The task is to pick out, among 11 crystals that contain tantalum, one with a density of states near the Fermi level of 1.00 states/eV per atom, within 0.03 states/eV per atom. Each candidate is calculated in turn with LAK in VASP 6.6.1. The table below gathers the volume per atom of each candidate, taken from earlier calculations.

```
candidate,volume per atom (Å³)
TaW2CN2 (P3m1),10.8
TaAl3 (I4/mmm),15.9
Zr2HfTaSi4 (Pmm2),17.9
TiTaCu2Ag (I4mm),15.9
HfTa2NbC4 (R3m),11.7
Ta2NbSiC4 (P3m1),13.5
TaVN2 (Pmm2),10.0
TaCo2Mo (Cmmm),13.9
TaSi (Cmmm),15.9
ZrTa3Si4 (Pm),16.0
ScTa5 (P-62m),20.1
```

For crystals that contain tantalum, previous calculations show that those with a larger volume per atom usually also have a higher density of states near the Fermi level, and the search makes use of this trend. The calculation begins with HfTa2NbC4 and returns 0.27 states/eV per atom. Since the value is below the target, the search moves to a crystal with a larger volume per atom, namely Zr2HfTaSi4 (17.9 Å³), which gives 0.42 states/eV per atom. That is too low, so the next candidate should have a larger volume per atom: ScTa5, with 20.1 Å³. It gives 0.98 states/eV per atom. This is within the tolerance of the target value, so this crystal is the answer.